This search targets an elastic constant C11 of 131.4 GPa (within 1.0 GPa) for AlP (zinc blende), varying the pressure. All runs use PBEsol in VASP. Runs can be performed at 0, 1.5, 3 and 6 GPa, but not at any intermediate setting.

The first calculation, at 0 GPa, yields 128.0 GPa. A value that is too low at an end setting leaves only one direction open. Moving that way, we try 3 GPa next and find 138.8 GPa. By a linear estimate the target lies near 0.9 GPa. The nearest setting we can use is 1.5 GPa, which gives 133.5 GPa. The target of 131.4 GPa lies between the results for 0 GPa and 1.5 GPa, which are neighbouring settings, but neither is within the tolerance. The closest is 1.5 GPa, with 133.5 GPa. A straight line between the two results reaches the target at about 0.9 GPa.